### What pressure gives WSi2 (I4/mmm) the Drude plasma energy we want?

We want the pressure at which WSi2 (I4/mmm) has a Drude plasma energy of 2.729 eV, to within 0.004 eV, and we find it with r2SCAN calculations in the unnamed code. The choice is limited to the settings that can actually be calculated, namely 0, 2, 4 and 6 GPa.

The first run, at 2 GPa, gives 2.758 eV. That is too high, and a single run does not show which way to go, so the next run is at 4 GPa. It gives 2.786 eV. A linear estimate from the last two runs points to about -0.1 GPa. The nearest setting we can use is 0 GPa, and it gives 2.729 eV. This meets the target of 2.729 eV within the tolerance, so no further runs are needed. In all, the search took three runs.

The table below lists every run described above, in the order in which they were made.

```
pressure (GPa)  Drude plasma energy (eV)
2                                  2.758
4                                  2.786
0                                  2.729
```